# Searching crystals of three elements for a given shear modulus

This section looks for one among 12 crystals of three elements with a shear modulus of 40.8 GPa, within 4.0 GPa. Candidates are calculated one at a time with PET-OMat-S in UPET. The following table collects known values. It lists the volume per atom of each candidate, as found in earlier calculations.

| candidate | structure | volume per atom (Å³) |
|---|---|---|
| AlNi2As | Pmn2_1 | 13.4 |
| Sn6SbAs3 | R-3m | 32.7 |
| Ni3Au2Sn2 | Cm | 16.9 |
| Cd4Te3S | P-43m | 33.6 |
| Al2CO | P-4m2 | 11.3 |
| Cd4HgTe5 | I-4 | 36.5 |
| RbLaSi4 | C222_1 | 23.9 |
| TaRu9W2 | P-3m1 | 14.5 |
| Pd2SiGe | P2_1/c | 15.9 |
| NdCoB2 | Pmn2_1 | 13.0 |
| Cd6HgTe7 | R3m | 36.5 |
| Si8SnC3 | C222 | 15.8 |

Earlier results for crystals of three elements show that those with a larger volume per atom mostly have a lower shear modulus. This guides the choice. The first calculation is for Ni3Au2Sn2. Its shear modulus is 27.1 GPa. This falls short of the target. The next crystal, AlNi2As, has a smaller volume per atom of 13.4 Å³. Its result is 41.3 GPa. That matches the target. No further crystal needs to be checked.